**Search over pressure for a target minimum optical phonon frequency of YCd4SbO4 (P4/mmm)**

For YCd4SbO4 (P4/mmm), the pressure is varied until the minimum optical phonon frequency comes to 36.8 cm⁻¹ within 1.0 cm⁻¹. Method: PET-OMAD-S, program: UPET. Runs are possible only at the following settings: 0, 2.5, 5 and 7.5 GPa.

The first run is made at 2.5 GPa. Result: 42.7 cm⁻¹.

Too high, but one run does not show which way to go. At 0 GPa, 45.1 cm⁻¹ is obtained.

The last two runs, joined by a straight line, put the target near 8.6 GPa. At 7.5 GPa, the nearest available setting, 34.8 cm⁻¹ is obtained.

A straight line through the last two runs reaches the target at about 6.0 GPa. The nearest available setting, 5 GPa, gives 39.7 cm⁻¹.

Neither 5 GPa nor 7.5 GPa gives a result within the tolerance, although the target of 36.8 cm⁻¹ lies between their results and no setting exists between the two. Closest result: 34.8 cm⁻¹, for 7.5 GPa. The target would be reached at about 6.5 GPa on a straight line between the two results.